Calculations with PBEsol in Quantum ESPRESSO 7.5 are used to find the biaxial strain in the (001) plane at which the band gap of Rb2PdF6 (Fm-3m) equals 2.19 eV to within 0.01 eV. Runs can only be made at the following settings: -3, -2, -1 and 0 %.

A first run at -3 % gives a value of 2.10 eV.

Setting -1 % was chosen next. The first run, at the end of the available range, had given a value below the target, which leaves only settings on one side. The run with -1 % gives 2.19 eV.

The search ends here, since the result is close enough to the target. Total: two runs.